Here we search 8 crystals of space group P-6m2 that contain tellurium for a formation energy of -0.269 eV/atom within 0.007 eV/atom. We run MACE-MPA-0+D3(BJ) calculations in MACE 0.3.16, one candidate after the other. Earlier calculations provide the mean nearest-neighbour distance for all candidates, listed here.

| candidate | mean nearest-neighbour distance (Å) |
|---|---|
| Ga2TeSe | 2.500 |
| AlInTe2 | 2.709 |
| InTe | 2.815 |
| Mo2TeS3 | 2.488 |
| GaInTeSe | 2.646 |
| GaInTe2 | 2.686 |
| Al2TeSe | 2.532 |
| In2TeSe | 2.750 |

We can use what is known about crystals of space group P-6m2 that contain tellurium. In earlier results, those with a larger mean nearest-neighbour distance mostly had a higher formation energy, and we choose the next candidate accordingly.

We start with GaInTeSe. Its formation energy is -0.384 eV/atom. We fell short, so next comes AlInTe2, whose mean nearest-neighbour distance of 2.709 Å is larger. Its result is -0.275 eV/atom. This result agrees with -0.269 eV/atom within the tolerance, and the search ends with this crystal after two runs.